At which biaxial strain in the (10-10) plane does the mean nearest-neighbour distance of GaAlN2 (P3m1) come to 1.888 Å, within 0.002 Å? This question is addressed by PET-MAD-S 1.6 calculations performed with UPET. Runs are available exclusively at -2.4, -1.6, -0.8 and 0 %, and no intermediate settings were examined.

The first calculation, at -0.8 %, gives 1.901 Å. The present value is too high. Because stretching a crystal usually moves its atoms apart, the appropriate next setting is -1.6 %, and this yields 1.893 Å. The last two runs, joined by a straight line, indicate a setting of about -2.10 %. The nearest available choice is -2.4 %, returning 1.885 Å. Although the results for the adjacent settings -2.4 % and -1.6 % enclose the target of 1.888 Å, neither is sufficiently close. The search therefore ends without a match, the best result being 1.885 Å for -2.4 %. Interpolating linearly gives an estimate of roughly -2.10 %.